Looking for the right minimum direct gap among crystals that contain carbon

Calculations with PBEsol+D3(BJ) in VASP are made one candidate at a time, to find which of 10 crystals that contain carbon has a minimum direct gap of 0.88 eV, within 0.20 eV.

Previous calculations supply the mean nearest-neighbour distance for all of the candidates, collected here.

```
candidate          mean nearest-neighbour distance (Å)
SiC (P6_3mc)                                    1.8753
CO2 (I-4m2)                                     1.3923
SnC (zinc blende)                               2.1731
CO2 (Pnma)                                      1.1732
Si2PbC3 (Imm2)                                  1.9268
GeC (P3m1)                                      1.9771
SnC (wurtzite)                                  2.1688
CO2 (R32)                                       1.3865
KCdCO3F (P-6m2)                                 1.7533
SiGe2C3 (P3m1)                                  1.9216
```

Earlier results for crystals that contain carbon show that those with a larger mean nearest-neighbour distance mostly have a smaller minimum direct gap, which helps guide the choice.

The search starts with GeC, which gives 3.15 eV.

Above the target, then. Next in line is SnC (zinc blende), chosen for its larger mean nearest-neighbour distance of 2.1731 Å, and it gives 0.83 eV.

This is the crystal the search was looking for, found after two runs.